The task is to find the biaxial strain in the (001) plane at which BaSe (rock salt) has an in-plane stress of -1.11 GPa, to within 0.10 GPa. I use PBEsol in Quantum ESPRESSO 7.5 for the runs. The available settings are -1, -0.5, +0.5 and +1 %. I cannot run the calculation at any other value.

The first run, at -0.5 %, gives -0.54 GPa. The value so far is too high. Since more stretching needs more tensile stress, I moved to -1 %, which gave -1.11 GPa. That is within the tolerance, so the search stops here.